Which of the crystals that contain tantalum has the wanted band gap

We now ask which of 13 crystals that contain tantalum has a band gap of 2.92 eV, within 0.20 eV. The band gap is calculated with BLYP in SIESTA, one candidate at a time. Before starting, it helps to recall the formation energy of the candidates, known from earlier calculations:

| candidate | formation energy (eV/atom) |
|---|---|
| ScTaPd2Ge2 (R3m) | -0.5358 |
| Ta2Nb3VN6 (P3) | -1.2797 |
| Ta4NbVN6 (P3) | -1.3005 |
| Sr2TaBiO6 (P4/mmm) | -2.5534 |
| Ta2O5 (C2/c) | -3.1480 |
| Ta2O5 (Cm) | -2.9971 |
| Li2TaNbO6 (C2) | -2.7999 |
| Li3TaO4 (Pmn2_1) | -2.7303 |
| ScTaPd2Sn2 (R3m) | -0.4822 |
| Ta2O5 (Cmmm) | -3.0785 |
| LuTaO4 (P2/c) | -3.5283 |
| Na2TaNbO6 (R3) | -2.8035 |
| TaMn4Al8 (I4/mmm) | -0.2514 |

To choose among the candidates, we use a trend seen in earlier results for crystals that contain tantalum: those with a higher formation energy mostly show a smaller band gap. The first candidate is TaMn4Al8, and its band gap comes out as 0.00 eV. That lies below the target, so we look for a lower formation energy. The choice is Sr2TaBiO6, whose formation energy is -2.5534 eV/atom, and the result is 0.00 eV. We are below the target, and a crystal with a lower formation energy comes next: LuTaO4, at -3.5283 eV/atom. Its result is 4.17 eV. The last two results give a linear estimate. The target should lie at a formation energy of about -3.2361 eV/atom. Among those left, Ta2O5 (C2/c) is closest at -3.1480 eV/atom. It yields 2.93 eV. This is close enough to the target, so we have found the crystal in question.